## Finding the biaxial strain in the (0001) plane that gives SiGe (P-3m1) a chosen mean nearest-neighbour distance

The aim here is to find the biaxial strain in the (0001) plane at which the mean nearest-neighbour distance of SiGe (P-3m1) reaches 2.456 Å, to within 0.002 Å. This was done with calculations using PBE in GPAW 26.7.0. Only a fixed set of settings was available for the calculations, namely 0, +1.5, +3 and +4.5 %, so the answer has to be one of these.

A first run was made at 0 %, and the result is 2.423 Å.

It is known that stretching a crystal usually moves its atoms apart. As the result up to this point was too low, this pointed towards +3 %, which gave 2.451 Å.

The last step went the right way but not far enough, so the next run was further on, at +4.5 %. It gives 2.456 Å.

This meets the target: at +4.5 % the value is 2.456 Å, after three runs in total.